Among 11 crystals of four elements, which reaches a band gap of 1.64 eV to within 0.10 eV? GPAW calculations with LDA, one candidate at a time, will tell. Geometries come from an earlier relaxation with PBE.

For all candidates, the mean atomic mass is known in advance:

```
candidate     structure  mean atomic mass (u)
Sc2AlInO6            R3                 32.77
Al7Cu3Ir2Ru2       P4mm                 69.01
Al5GaAs3P3         P31m                 43.53
MgCd2Te2Se         P3m1                 97.22
TiPtSiGe         Pmn2_1                 85.92
Ba2Hf2N3F3         P4mm                 73.07
Hf3TiSi2Ge2        Fmmm                 98.10
BaSrTi2O6         Fm-3m                 41.67
Li2WGeO6            R-3                 36.63
HfSiGeN4             Pm                 47.89
GaCu3Ag3Sb          R3m                 88.22
```

Earlier results for crystals of four elements show that those with a higher mean atomic mass mostly have a smaller band gap. This guides the choice of candidates.

Starting with Al5GaAs3P3, the band gap comes out at 1.24 eV. The value falls short of the target, so the next candidate has a lower mean atomic mass. Sc2AlInO6, at 32.77 u, gives 3.31 eV. Linear estimate: mean atomic mass ≈ 41.45 u. Closest remaining candidate: BaSrTi2O6, at 41.67 u. Result: 1.70 eV. The crystal fits the target 1.64 eV. The search is finished.